Question: at which biaxial strain in the (001) plane does the density of Al2CdTe4 (I-4) reach 5.43 g/cm³, within 0.01 g/cm³? Answered by calculations with LDA in GPAW. The admissible settings are -3, -1.5, 0, +1.5 and +3 %, and no others.

First run, at 0 %: 5.27 g/cm³.

It is known that stretching a crystal usually lowers its density. With the value too low, the search moves to -3 %, which gives 5.42 g/cm³. The result lies within the tolerance around the target 5.43 g/cm³. The search stops after two runs.